# Adjusting strain along [001] under uniaxial stress to set the minimum direct gap of Al4SbAs2P (Pm)

Calculations with LDA in CP2K 2026.2 were used to find the strain along [001] under uniaxial stress at which the minimum direct gap of Al4SbAs2P (Pm) came to 0.662 eV, to within 0.007 eV. Runs were available for 0, +0.8, +1.6 and +2.4 %, and only for these.

The first run, at 0 %, gave 0.798 eV. The value from the first run was too high. That run had used an extreme setting, so all remaining settings lay on one side of it, and +0.8 % came next, giving 0.761 eV. A linear estimate from the last two runs put the target at about +2.94 %. The run was made at +2.4 %, the closest setting available, and gave 0.666 eV. With this the target of 0.662 eV was met within the tolerance, and the search stopped.